The biaxial strain in the (100) plane is sought at which the mean nearest-neighbour distance of AlCu3Ag4 (Pmm2) comes to 2.675 Å, to within 0.001 Å. Runs use CHGNet 0.3.0 with the chgnet package. Calculations are available only at 0, +1, +2 and +3 %.

Starting at 0 %, the run gives 2.664 Å. The last result is too low. As stretching a crystal usually moves its atoms apart, the next candidate is +2 %, whose run gives 2.686 Å. By linear estimate from the last two runs, the target lies near +1.0 %. The run at +1 %, the closest setting available, gives 2.675 Å. This is within the tolerance of the target, and the search ends after three runs.